## TiTaNbN3 (Imm2): volume per atom as controlled by strain along [010] under uniaxial stress

Target: a volume per atom of 10.376 Å³ ± 0.004 Å³ for TiTaNbN3 (Imm2). The setting varied is strain along [010] under uniaxial stress, and each run is an r2SCAN calculation in VASP 6.6.1. The available settings are limited to -0.5, 0, +0.5 and +1 %.

At 0 %, the starting point, the result is 10.346 Å³. The value so far is too low. Since stretching a crystal usually gives it more volume, the next run used +0.5 %, which gave 10.376 Å³. The result falls within the tolerance, which completes the search.